Searching among crystals that contain selenium for a chosen minimum optical phonon frequency

The search covers 12 crystals that contain selenium, with the goal of a minimum optical phonon frequency of 76 cm⁻¹ within 3 cm⁻¹. One candidate at a time is calculated with SevenNet-0, run in SevenNet. Earlier calculations provide the bulk modulus for every candidate. These values are collected in the following table.

<table>
<tr><th>candidate</th><th>bulk modulus (GPa)</th></tr>
<tr><td>NaY3TeSeS3 (P-6)</td><td>30</td></tr>
<tr><td>Be3HgSe2S2 (P3m1)</td><td>60</td></tr>
<tr><td>BaNa3LuSe4 (P-43m)</td><td>24</td></tr>
<tr><td>Sn2Te2SeS (C2/m)</td><td>21</td></tr>
<tr><td>MgZn2SeS2 (P3m1)</td><td>60</td></tr>
<tr><td>Zr3TiSe8 (Amm2)</td><td>17</td></tr>
<tr><td>YAgSeO (R3m)</td><td>70</td></tr>
<tr><td>Mg3ZnSe4 (Pm-3m)</td><td>68</td></tr>
<tr><td>KAuSeO6 (P312)</td><td>52</td></tr>
<tr><td>Ni3SeO6 (R3)</td><td>153</td></tr>
<tr><td>Cd2SeSO8 (Pm)</td><td>53</td></tr>
<tr><td>TiZnCu2Se4 (I-42m)</td><td>56</td></tr>
</table>

Previous work on crystals that contain selenium indicates that a higher bulk modulus usually accompanies a higher minimum optical phonon frequency. This relation helps decide which candidate to try next. We begin with Be3HgSe2S2, for which the calculation gives 36 cm⁻¹. The value is below the target. The next candidate therefore has a higher bulk modulus: Ni3SeO6, at 153 GPa, gives 148 cm⁻¹. A straight line through the last two results puts the target at a bulk modulus of about 93 GPa. Of the crystals left, YAgSeO comes nearest (70 GPa), and it gives 86 cm⁻¹. To bring the value down toward the target, we move to a lower bulk modulus with Mg3ZnSe4, whose bulk modulus is 68 GPa. Its result is 40 cm⁻¹. In total the search used four runs. By the results obtained and the rule that steered the choice of candidates, the crystal being sought should have a bulk modulus somewhere between 68 GPa and 70 GPa. Since none of the remaining candidates lies in this range, the search ends without finding one. Among the results, YAgSeO came closest with 86 cm⁻¹.